The question is which of 12 crystals that contain potassium has a band gap of 2.39 eV, within 0.10 eV. We calculate the band gap one candidate at a time, with HSEsol in VASP. For the structures themselves we relied on a previous relaxation with PBE.

Each candidate's mean atomic mass is known in advance. Here they are.

```
candidate	structure	mean atomic mass (u)
KScTi2O6	Amm2	28
RbKSeBr6	I-4m2	76
K4Br3Cl	Pm-3m	54
KLiTiN2	P-4m2	24
KZrCuS3	Cmcm	48
K2Na2GeSe4	Fddd	57
K2GeO3	C2/c	33
K2Au2GeSe4	Fddd	96
KLaTaInO6	P4mm	57
K3CrAgSeO8	P3m1	35
K2NiF6	Fm-3m	28
K2CO3	C2/c	23
```

We are guided by earlier results for crystals that contain potassium, in which those with a higher mean atomic mass mostly show a smaller band gap.

Our first choice is K2GeO3. The result is 4.10 eV.

Too high. The next candidate, K2Na2GeSe4, has a higher mean atomic mass of 57 u and gives 2.33 eV.

The search is complete after two runs, since this crystal meets the requirement.